I wanted to find the biaxial strain in the (100) plane at which Ge2N2O (Imm2) had a minimum direct gap of 2.921 eV, to within 0.020 eV, and ran PBEsol calculations in VASP to find it. Only the settings -1, 0, +1 and +2 % were available for runs, so I could not check anything in between.

At 0 %, the first result was 3.066 eV. Too high, and one point was not enough to know the direction. A second run at -1 % gave 3.172 eV.

Drawing a straight line through the last two results put the target at roughly +1.4 %, so I ran the closest available setting, +1 %. It gave 2.921 eV. That matched the target of 2.921 eV within the tolerance, so I stopped.